Which biaxial strain in the (100) plane brings the mean nearest-neighbour distance of AlCuSe2 (I-42d) to 2.4297 Å, within 0.0010 Å? The answer is sought with SevenNet-0 in SevenNet. Calculations are available only at the following settings: -2, -1, 0, +1 and +2 %.

A first calculation at 0 % yields 2.4319 Å. The value so far is too high. Since stretching a crystal usually moves its atoms apart, the next run moves to −1 %, which gives 2.4266 Å. No setting meets the tolerance. The target of 2.4297 Å lies between the results for the neighbouring settings −1 % and 0 %, but neither is close enough. The nearer one is 0 %, with 2.4319 Å. A straight line between the two results reaches the target at about −0.4 %.